**Which of the crystals of space group P-3m1 has the wanted band gap**

Which of these 11 crystals of space group P-3m1 has a band gap of 0.68 eV, within 0.10 eV? We find out by calculating one candidate after another with HSE06 in VASP. Before these calculations, the structures had been relaxed with PBE+D3(BJ).

The mean atomic mass is known for all candidates. Here it is:

```
candidate   mean atomic mass (u)
GeSn3Se6S2                  80.6
Al2InN3                     35.1
MgH2O2                      11.7
ZrSnS4                      56.4
PtSnTe4                    137.4
SiSn3Se8                    84.7
SiSn3S8                     53.4
CdH2O2                      29.3
SiSn3Te8                   117.1
ZrHfSe4                     97.6
WTeSe                      130.1
```

Earlier results on crystals of space group P-3m1 link the two properties. Where the mean atomic mass is higher, the band gap is mostly smaller, and this guides which candidate to try.

The first crystal calculated is SiSn3Te8. Result: 0.00 eV. The value falls short. A lower mean atomic mass should help, so ZrHfSe4, at 97.6 u. It gives 0.75 eV. That matches the target of 0.68 eV, so this crystal is the one, found after two runs.